We look for the thickness of a film with (001) faces at which Hg (bcc) has an electron affinity of 3.954 eV. A difference of 0.020 eV is allowed. The runs use PBE in ABINIT 10.8.3. Only a fixed set of settings can be used. These are 3.8, 5.7, 7.6 and 9.4 Å.

We start at 5.7 Å. The result is 3.895 eV. The result is too low, and one run cannot tell us which way to move. At 3.8 Å we get 3.296 eV. This moved away from the target. The next run is at 7.6 Å, on the other side. The result is 3.955 eV. The value matches 3.954 eV within the tolerance, and no further run is needed.

Each run is shown below, in the order in which it was made.

| thickness (Å) | electron affinity (eV) |
|---|---|
| 5.7 | 3.895 |
| 3.8 | 3.296 |
| 7.6 | 3.955 |